The density of BaCd2P2 (P-3m1) should come to 5.59 g/cm³, give or take 0.01 g/cm³. We vary the biaxial strain in the (0001) plane and compute the density with PBE in VASP 6.6.1. The available settings are -2.4, -1.6, -0.8 and 0 %. No other settings can be run.

The first run, at 0 %, gives 5.40 g/cm³. Because stretching a crystal usually lowers its density, a result that is too low calls for a move toward −0.8 %. That run gives 5.46 g/cm³. A linear estimate from the last two runs points to about −2.53 %. We run the nearest setting, −2.4 %, and get 5.58 g/cm³. The value is close enough. The search ends after three runs.